Here the task is to pick, out of 13 crystals of three elements, one whose band gap is 0.61 eV, within 0.10 eV. Each candidate is run separately with WC in GPAW. Before these runs, all structures were relaxed with PBE.

Already known for every crystal is the mean atomic mass, given in the table below.

```
candidate                 mean atomic mass (u)
ZrWB4 (P-6m2)                            53.05
CuGe3Te4 (Cmmm)                          98.98
CoNiSi4 (P4/nmm)                         38.33
Ga2PN (P3m1)                             46.11
ZnSiCl6 (R-3)                            38.27
In2PN (P3m1)                             68.66
Rb3NbO8 (I-42m)                          39.78
ZrWSe8 (P422)                            90.68
LiIO3 (P6_3)                             36.37
Al3InP4 (Cm)                             39.96
Al4SbP3 (Cm)                             40.33
KNbO3 (cubic perovskite)                 36.00
Sc3TaO7 (Cmmm)                           38.89
```

The choice is guided by a trend seen in earlier results for crystals of three elements: a higher mean atomic mass mostly goes with a smaller band gap. The first candidate is LiIO3, and its band gap comes out as 3.51 eV. Since the result is above the target, I picked ZrWSe8, with a higher mean atomic mass of 90.68 u, and got 0.00 eV. To bring the value up, In2PN is next, as its mean atomic mass is lower (68.66 u). The result is 0.00 eV. With the last result too low, ZrWB4 follows (mean atomic mass 53.05 u, which is lower), and it gives 0.00 eV. Since the result is below the target, I picked Al4SbP3, with a lower mean atomic mass of 40.33 u, and got 0.66 eV. Close enough: this is the crystal that was wanted.